The minimum direct gap of Sn4Se3S5 (Cm) should come to 0.373 eV, within 0.020 eV. The question is which strain along [010] under uniaxial stress achieves this, and PBEsol calculations in GPAW 26.7.0 settle it. The calculations could be run only at -3.6, -2.4, -1.2 and 0 %.

We start at 0 %. The result is 0.576 eV. The first result, from an end of the range, was too high. All remaining settings lie on one side of it. The next choice is -2.4 %. That run returns 0.365 eV. That is within the tolerance, so the search ends here. An exact 0.373 eV would lie at about -2.31 %, if we interpolate between the runs.